### Finding the thickness of a hydrogen-capped film with (110) faces that gives SiC (zinc blende) the wanted minimum direct gap

Task: find the thickness of a hydrogen-capped film with (110) faces at which the minimum direct gap of SiC (zinc blende) reaches 2.018 eV, within 0.040 eV. Calculations use PBE+D3(BJ) in VASP. Before these calculations, the structures were relaxed with PBEsol. Runs are possible at 4.6, 6.2, 7.7 and 9.2 Å only.

Start at 6.2 Å. Result: 2.445 eV.

The value is above target. To find the direction, we run at 4.6 Å. Result: 2.852 eV.

Wrong direction. We move to the other side, to 7.7 Å. Result: 2.180 eV.

The change helped but fell short. A run further out, at 9.2 Å, gives 2.016 eV.

Result accepted: 9.2 Å, with 2.016 eV. Total: four runs.